Calculations with r2SCAN in the unnamed plane-wave code are used to identify which of 12 films that contain gallium has an ionisation energy of 5.04 eV, to within 0.04 eV. They are done one candidate at a time. All structures were first relaxed with PBE, and the calculations were then performed on them.

The band gap of each candidate is known from earlier calculations and is listed in the following table.

| candidate | crystal structure | film | band gap (eV) |
|---|---|---|---|
| GaIn4Bi5(100) | I-4m2 | 4.8 Å | 0.70 |
| GaIn4P5(11-20) | R3m | 4.2 Å | 2.13 |
| GaInN2(11-20) | R3m | 10.2 Å | 0.86 |
| GaIn4As5(100) | Imm2 | 8.6 Å | 1.14 |
| GaIn5As6(010) | Cm | 19.5 Å | 0.56 |
| Ga3InP4(11-20) | P3m1 | 5.9 Å | 1.37 |
| Ga2CO(11-20) | P3m1 | 6.7 Å | 0.17 |
| GaAlSb2(11-20) | R3m | 13.2 Å | 0.91 |
| Ga2InAs3(010) | Imm2 | 12.5 Å | 1.00 |
| GaInO3(001) | C2/m | 11.9 Å | 0.90 |
| Al2Ga2SbAs3(11-20) | R3m | 4.1 Å | 1.97 |
| Ga6Sb3AsP2(10-10) | P31m | 12.5 Å | 0.85 |

For films that contain gallium, earlier results indicate that a larger band gap mostly goes with a higher ionisation energy, and the choice of candidates is guided by this.

Starting with GaIn4P5(11-20), the ionisation energy is found to be 5.69 eV. This is too high, so a crystal with a smaller band gap is chosen next: Ga3InP4(11-20), with a band gap of 1.37 eV. It gives 5.81 eV. The calculation for Ga3InP4(11-20) does not follow the rule of thumb, since it moved away from the target. The band gap alone is therefore not decisive, and the search continues. Since the value lies above the target, GaIn5As6(010) follows, with its smaller band gap of 0.56 eV. It yields 5.05 eV. The target is met by GaIn5As6(010), which gives 5.05 eV.